# The shear modulus of crystals that contain lead and the search for a match

Can one of 15 crystals that contain lead reach a shear modulus of 54.6 GPa? A match within 3.0 GPa counts. We test candidates one after another with PBE, run in SIESTA.

The formation energy of every candidate is already known from earlier calculations. Here they are.

```
candidate     structure  formation energy (eV/atom)
Ti2SnPbO6           R-3                      -2.214
Ba2ZrPbO6         Fm-3m                      -2.644
CuPbO2           P4/mmm                      -0.750
SrPbO2           P4/mmm                      -2.002
SnPbBi2O6           R-3                      -1.224
PbF2           fluorite                      -2.463
SrTi2PbO6         Fm-3m                      -2.841
CdPbTe2            C2/m                      -0.346
SiPb3            P6_3mc                       0.404
Sc2SnPbO6           R-3                      -2.386
LiPb          CsCl type                      -0.279
PbS           rock salt                      -0.641
Sr2ZrPbO6         Fm-3m                      -2.567
NbCoPb     half-Heusler                       0.118
CdPbAs2           P-4m2                       0.040
```

Among crystals that contain lead, a higher formation energy mostly goes with a lower shear modulus, according to earlier results. The search uses this to pick the next candidate.

First up is SiPb3, with a shear modulus of 9.2 GPa. Too low. SrPbO2 has a lower formation energy, namely -2.002 eV/atom, so it comes next. It gives 48.6 GPa. A straight line through the last two results puts the target at a formation energy of about -2.368 eV/atom. Of the crystals left, Sc2SnPbO6 comes closest, at -2.386 eV/atom. It gives 54.7 GPa. The result is within the tolerance of the target value. This crystal is the answer.